The minimum direct gap of PdPtSe3S (P2_1) is to be brought to 0.546 eV, within 0.020 eV, by varying the strain along [010] under uniaxial stress. Each run is a rev-vdW-DF2 calculation in VASP. The accessible settings are limited to -3, -1.5, 0 and +1.5 %.

Starting at -1.5 %, the result is 0.786 eV. Since the value is too high and the direction is not yet known, the next run is at -3 %. It gives 0.884 eV. A straight line through the last two runs reaches the target at about +2.2 %. The nearest available setting is +1.5 %, which gives 0.544 eV. This matches the target of 0.546 eV within the tolerance, so the search ends after three runs.